**Screening crystals of space group P4mm for a target lattice parameter a**

This section follows a search through 8 crystals of space group P4mm for a lattice parameter a of 5.6826 Å, with a tolerance of 0.0700 Å, where each candidate was calculated in turn with rVV10 in VASP. The candidates are listed below together with their mean atomic mass, known in advance.

| candidate | mean atomic mass (u) |
|---|---|
| SrTi2PbO6 | 49 |
| CdSnS2 | 74 |
| ZnCuO2 | 40 |
| CdSnTe2 | 122 |
| CdAg2SnO4 | 64 |
| CdSnSe2 | 97 |
| Cd4TeSeS2 | 90 |
| ZrTiPb2O6 | 65 |

Since earlier results for crystals of space group P4mm mostly pair a higher mean atomic mass with a larger lattice parameter a, candidates were chosen with this in mind.

The first candidate is ZnCuO2, whose lattice parameter a comes out as 3.9083 Å. To raise the value, the search moves to a higher mean atomic mass and takes CdSnSe2 (97 u), which gives 5.3292 Å. Being too low, the result leads to CdSnTe2, a candidate with a higher mean atomic mass of 122 u. Its calculation gives 5.7130 Å. The value is close enough to 5.6826 Å to identify this crystal as the one sought, after three runs.